For LaRe3Si2 (P6/mmm), the volume per atom should reach 17.613 Å³, within 0.030 Å³. The task is to find the biaxial strain in the (0001) plane at which this happens. Each run is a PBEsol calculation in VASP 6.6.1. Results can be computed for 0, +1, +2 and +3 %, but not for any other setting.

The first run, at +2 %, gives 17.437 Å³.

So far the result is too low. Since stretching a crystal usually gives it more volume, the next setting should be +3 %. The run with +3 % gives 17.609 Å³. This value is close enough to 17.613 Å³. No further runs are needed.